Which of 11 crystals of space group Pmm2 has a mean nearest-neighbour distance of 2.53 Å, within 0.02 Å? Candidates were calculated one after another with PET-OMat-S in UPET.

Already known for all candidates, the mean atomic mass is shown below.

```
candidate,mean atomic mass (u)
In4Ni6AuPd,92.90
CuIrWMo,133.89
Co4Cu5Pt3,94.89
TiTaPb2O6,73.92
SrCaTi2O6,31.94
Ti2TaNbSi8,49.52
CoNiPtRu,103.44
Nb3AlPtMo3,98.58
PtIr5W6,188.27
GaCuAg5Sn,98.92
Al5GaAsP5,36.20
```

Among crystals of space group Pmm2, a higher mean atomic mass has mostly gone with a larger mean nearest-neighbour distance in earlier results. The search was guided by this relation.

We began with Nb3AlPtMo3, whose mean nearest-neighbour distance comes out as 2.60 Å.

Next, Co4Cu5Pt3 was chosen for its lower mean atomic mass of 94.89 u, since the previous value was too high. It yields 2.53 Å.

Accordingly, this is the crystal being sought, found after two runs.